## Tuning the maximum zone-centre phonon frequency without LO shift of FeSe2 (Pnnm) by biaxial strain in the (010) plane

We want the biaxial strain in the (010) plane at which FeSe2 (Pnnm) has a maximum zone-centre phonon frequency without LO shift of 293.1 cm⁻¹, with a tolerance of 1.0 cm⁻¹. Each run is a PBE calculation in GPAW. Only the following settings can be used in a run: -1, 0, +1 and +2 %.

Run 1 is at 0 % and gives 309.1 cm⁻¹.

Too high. A single run does not say which way to change the setting, so the next run is at +1 %. It gives 297.9 cm⁻¹.

The result moved toward the target but did not reach it. So we go further, to +2 %, and get 293.7 cm⁻¹.

This meets the target: at +2 %, the result is 293.7 cm⁻¹.